Finding one of the bismuth-doped crystals with the wanted substitution energy

Using r2SCAN in the unnamed plane-wave code, we searched among 16 bismuth-doped crystals for one whose substitution energy is 1.485 eV, allowing a deviation of 0.300 eV, and calculated the candidates one by one. For each of the candidates, the change in volume per atom is available from previous calculations, as shown below.

```
candidate	crystal structure	defect	change in volume (%)
VSi2	P6_422	Bi-doped, cell of 27 atoms	4.427
Ir5Sn7	I4mm	Bi-doped, cell of 36 atoms	0.625
Zn3TeSeS	P3m1	Bi-doped, cell of 36 atoms	2.626
TiO2	I4_1/amd	Bi-doped, cell of 30 atoms	4.825
SnPb3O6	R-3	Bi-doped, cell of 40 atoms	2.576
PbO2	Pbcn	Bi-doped, cell of 24 atoms	1.253
CuAgHgSnS4	I-4	Bi-doped, cell of 32 atoms	1.512
TiCoSi	P-62m	Bi-doped, cell of 27 atoms	3.901
TaGe2	P6_222	Bi-doped, cell of 27 atoms	2.786
GeS2	Fdd2	Bi-doped, cell of 36 atoms	-3.360
HfC	rock salt	Bi-doped, cell of 32 atoms	2.025
CoSn2	I4/mcm	Bi-doped, cell of 24 atoms	1.233
SrCuO2	P4/mmm	Bi-doped, cell of 32 atoms	3.860
Li2TiF6	P4_2/mnm	Bi-doped, cell of 36 atoms	4.436
Zn7TeSe2S4	R3m	Bi-doped, cell of 42 atoms	2.388
PtN2	Pa-3	Bi-doped, cell of 24 atoms	5.784
```

The selection was guided by the trend seen earlier for bismuth-doped crystals, in which a larger change in volume per atom mostly comes with a higher substitution energy.

1. Our starting point was Bi-doped TiO2, for which the calculation gave 8.303 eV.
2. Since the value lay above the target, the next candidate was Bi-doped Ir5Sn7, which has a smaller change in volume per atom of 0.625 %, and its calculation returned 0.665 eV.
3. Following a straight line through the previous two results, we looked for a change in volume per atom near 1.076 %. The best match left was Bi-doped CoSn2, with 1.233 %, and it gave 0.759 eV.
4. That was lower than wanted, so the search continued with Bi-doped HfC, which has a larger change in volume per atom at 2.025 %. Its result was 8.376 eV.
5. From a linear estimate based on the last two results we expected the target near a change in volume per atom of 1.308 %, so we took Bi-doped PbO2, the closest remaining candidate at 1.253 %, and obtained -0.542 eV.
6. A linear estimate from the latest two points places the target at a change in volume per atom of about 1.428 %, and Bi-doped CuAgHgSnS4, whose change in volume per atom of 1.512 % is closest among those left, gave 1.307 eV.

With this result the sought crystal had been found, and no further candidates were examined.